The target is a density of 4.863 g/cm³ for CrFeO3 (R-3), with a tolerance of 0.005 g/cm³. We vary the strain along [0001] under uniaxial stress and compute each setting with MACE-MPA-0 in MACE. Runs are possible only at -2.4, -1.2, 0, +1.2 and +2.4 %, and the search therefore stays within this set.

We begin with a run at 0 %. It gives 4.892 g/cm³. So far the value is too high. We know that stretching a crystal usually lowers its density. The next run therefore uses +2.4 % and returns 4.843 g/cm³. A straight line through the last two runs reaches the target at about +1.4 %. The nearest available setting is +1.2 %, and it gives 4.866 g/cm³. The result meets the target of 4.863 g/cm³ within the tolerance, so the search stops here.